Surface energy as a selection criterion within films with (110) faces

The question here is which of 8 films with (110) faces has a surface energy of 0.56 J/m², within 0.06 J/m². The surface energy was calculated with HSE06 in VASP, for one candidate at a time. The following table lists the mean nearest-neighbour distance of each candidate, taken from earlier calculations.

```
candidate	crystal structure	film	mean nearest-neighbour distance (Å)
SiN2(110)	Pa-3	4.7 Å	1.5668
AlInP2(110)	I-42d	6.0 Å	2.3780
Mg3BN3(110)	P4/mmm	10.9 Å	1.7417
TlCl(110)	rock salt	11.2 Å	3.1244
CdZnS2(110)	I-42d	7.9 Å	2.3450
TaNO(110)	P2_1/c	10.5 Å	1.9817
Pb3TeSe2(110)	P2/m	3.8 Å	2.8211
MgZnSe2(110)	I-42d	6.2 Å	2.4359
```

Earlier results for films with (110) faces show that those with a larger mean nearest-neighbour distance mostly have a lower surface energy. We use this to guide the choice of candidates. The first candidate is TaNO(110), whose surface energy comes out as 1.80 J/m². The value lies above the target. A crystal with a larger mean nearest-neighbour distance is therefore next: MgZnSe2(110), whose mean nearest-neighbour distance is 2.4359 Å. It gives 0.45 J/m². From the last two results, a straight line suggests a mean nearest-neighbour distance of about 2.3989 Å. The nearest candidate still available is AlInP2(110), with 2.3780 Å, and its result is 0.88 J/m². The search did not yield a suitable crystal for the target of 0.56 J/m². Based on the values obtained and the rule used to choose candidates, such a crystal should have a mean nearest-neighbour distance between 2.3780 Å and 2.4359 Å. There is no untried candidate in this range. The nearest value was that of MgZnSe2(110), 0.45 J/m².